**Crystals that contain chlorine screened for a target formation energy**

A crystal with a formation energy of −1.963 eV/atom (tolerance 0.040 eV/atom) is sought among 13 crystals that contain chlorine. Each candidate is calculated in turn, using PBEsol in VASP. Values of volume per atom for the candidates are known from earlier calculations and are given in the following table.

| candidate | structure | volume per atom (Å³) |
|---|---|---|
| NaInICl | P4/mmm | 33.2 |
| Sr4H4Br3Cl | I4mm | 20.4 |
| Cs2NaBiCl6 | Fm-3m | 31.5 |
| CsCl | rock salt | 41.1 |
| Rb3BrCl2 | P-3m1 | 36.6 |
| AlAgCl4 | P-42c | 28.8 |
| CsNiCl3 | P6_3/mmc | 25.5 |
| Cs2BrCl | P-3m1 | 43.8 |
| K2GaInCl6 | Fm-3m | 28.8 |
| CsAg2BrCl2 | P2_1/m | 29.6 |
| Cu3AgCl4 | P-43m | 20.1 |
| HfCl2 | fluorite | 19.2 |
| Ba2Fe2Se2Cl2O | I4/mmm | 21.2 |

Earlier results for crystals that contain chlorine show that those with a larger volume per atom mostly have a lower formation energy. This trend, which holds for crystals that contain chlorine, was used to guide the choice.

The first candidate is CsNiCl3. Its formation energy comes out as −1.258 eV/atom. The value exceeds the target. A larger volume per atom is chosen, that of Rb3BrCl2 (36.6 Å³), giving −1.937 eV/atom. This crystal is the one sought, and the search ends here.